At which share of Ag replaced by Na does the volume per atom of AgI (zinc blende) come to 40.86 Å³, within 1.00 Å³? Calculations with PBE, run in VASP 6.6.1, are used to answer this. Only the settings 0, 25, 75 and 100 % can be used for runs.

A first run at 100 % gives 45.83 Å³.

An extreme setting was used first and produced a result above the target. Only one side of the range is left to search. 75 % gave 43.22 Å³.

Not far enough yet. Continuing in the same direction, the run at 25 % gives 38.40 Å³.

No setting meets the target. The results for the neighbouring settings 25 % and 75 % bracket 40.86 Å³, yet both fall outside the tolerance. 75 % comes closest, at 43.22 Å³. A straight line between the two results reaches the target near 51 %.